**Finding the share of Sn replaced by Ge that gives HfSn3O8 (C2/m) a wanted density**

We want the density of HfSn3O8 (C2/m) to come to 7.656 g/cm³, within 0.020 g/cm³, by changing the share of Sn replaced by Ge. Calculations with LDA in VASP show when it does. Keep in mind that runs can be done at 0, 33.3, 66.7 and 100 % and nowhere in between.

The search begins at 100 %, which gives 7.317 g/cm³. The first result, taken at an end of the range, was too low. That leaves settings on one side only, so we go on with 33.3 %, which yields 7.564 g/cm³. A linear estimate from the last two runs points to about 8 %, so we run at 0 %, the closest setting, and get 7.643 g/cm³. That is close enough to the target of 7.656 g/cm³, and we are done after three runs.